Finding the right pressure for a chosen volume per atom in HfMoCN (P-6)

We look for the pressure that gives HfMoCN (P-6) a volume per atom of 11.330 Å³, within 0.020 Å³. Each run is a PBEsol calculation in VASP 6.6.1. Runs were possible at a fixed set of settings only. These were 0, 4, 8 and 12 GPa.

The search begins at 0 GPa, with a result of 11.651 Å³. The search tries 4 GPa next and gets 11.485 Å³. The reason for this choice is simple. The value was too high, and pressure lowers the volume per atom.

A straight line through the last two runs hits the target at about 7.7 GPa. The nearest available setting is 8 GPa. It gives 11.330 Å³. The target is reached, and the search ends after three runs.

For reference, the table shows each run from the search above, in the order they were made.

```
pressure (GPa),volume per atom (Å³)
0,11.651
4,11.485
8,11.330
```